Exercise: which of 8 crystals of space group Pmm2 that contain tin has a mean nearest-neighbour distance of 2.655 Å, within 0.020 Å? The mean nearest-neighbour distance is calculated one candidate at a time with optB88-vdW in SIESTA.

The candidates and their known mean atomic masses:

| candidate | mean atomic mass (u) |
|---|---|
| ZrHfSn2O6 | 60.31 |
| Ni3Pd3Sn2 | 91.59 |
| In3Ni3Sn2 | 94.74 |
| ZrNbSn2O6 | 51.75 |
| Ni3Cu3Sn2 | 75.52 |
| Ni3Au3Sn2 | 125.55 |
| AlCu6Sn | 65.87 |
| Sn4Se3S | 92.98 |

For crystals of space group Pmm2 that contain tin, earlier results indicate that the mean nearest-neighbour distance is mostly larger where the mean atomic mass is higher. The choice of candidates follows this trend. The first candidate is Ni3Cu3Sn2. Its mean nearest-neighbour distance comes out as 2.581 Å. This is too low, so a crystal with a higher mean atomic mass is tried next: Ni3Pd3Sn2, whose mean atomic mass is 91.59 u. It gives 2.659 Å. The condition is satisfied, and the search is complete after two runs.